To find the biaxial strain in the (001) plane at which Ni6Ir2Si7Ge (Pm) has a density of 8.25 g/cm³ (within 0.01 g/cm³), calculations were run with r2SCAN using VASP. Within this data set, results can only be looked up at -1, -0.5, 0, +0.5 and +1 %.

The first run, at 0 %, gives 8.17 g/cm³.

The current value is too low, and stretching a crystal usually lowers its density. The search therefore moves to −0.5 %, which gives 8.21 g/cm³.

Following a straight line through the two most recent runs, the target would be met at roughly −1.00 %. At −1 %, the nearest setting, the result is 8.25 g/cm³.

This is within the tolerance, and the search ends after three runs.